One of 13 bismuth-doped crystals is wanted whose substitution energy is 6.4 eV within 0.3 eV. The substitution energy comes from PBE runs in Quantum ESPRESSO, one crystal per run.

Table: change in volume per atom of each candidate, from earlier calculations.

| candidate | crystal structure | defect | change in volume (%) |
|---|---|---|---|
| Cd4Te3Se | P3m1 | Bi-doped, cell of 32 atoms | 0.381 |
| AuPtSn4 | R-3m | Bi-doped, cell of 24 atoms | 0.970 |
| SrTiO3 | cubic perovskite | Bi-doped, cell of 40 atoms | 4.527 |
| NbN | WC type | Bi-doped, cell of 36 atoms | 2.338 |
| MgMn2Te3 | P-3m1 | Bi-doped, cell of 36 atoms | 2.316 |
| ZrHfO4 | P-4m2 | Bi-doped, cell of 24 atoms | 3.173 |
| PbSe | rock salt | Bi-doped, cell of 32 atoms | -0.275 |
| In2Pt | antifluorite | Bi-doped, cell of 24 atoms | 1.520 |
| Cd2HgTe2S | P3m1 | Bi-doped, cell of 24 atoms | 0.216 |
| Cd2TeSe | P3m1 | Bi-doped, cell of 36 atoms | 0.389 |
| ZrHfTi2N4 | I-4m2 | Bi-doped, cell of 32 atoms | 4.162 |
| SrZrO3 | Imma | Bi-doped, cell of 30 atoms | 2.262 |
| Mg3Zn2CdO6 | P3m1 | Bi-doped, cell of 36 atoms | 4.390 |

Earlier results for bismuth-doped crystals show that those with a larger change in volume per atom mostly have a higher substitution energy. This guides the choice of candidates.

First run: Bi-doped Cd2TeSe, giving 1.8 eV. The value falls short of the target, so the next candidate has a larger change in volume per atom. Bi-doped MgMn2Te3, at 2.316 %, gives 0.9 eV. The result for Bi-doped MgMn2Te3 moved away from the target, against the rule of thumb, so the change in volume per atom is not all that matters. Since that is too low, Bi-doped SrTiO3, with a larger change in volume per atom of 4.527 %, is next. Result: 8.8 eV. Linear estimate: change in volume per atom ≈ 3.855 %. Closest remaining candidate: Bi-doped ZrHfTi2N4, at 4.162 %. Result: 7.6 eV. Since that is too high, Bi-doped ZrHfO4, with a smaller change in volume per atom of 3.173 %, is next. Result: 8.1 eV. With Bi-doped ZrHfO4 the result moved the wrong way, which shows that the change in volume per atom does not account for everything. Since that is too high, Bi-doped NbN, with a smaller change in volume per atom of 2.338 %, is next. Result: 6.4 eV. This crystal matches the target value 6.4 eV, so the search stops after six runs.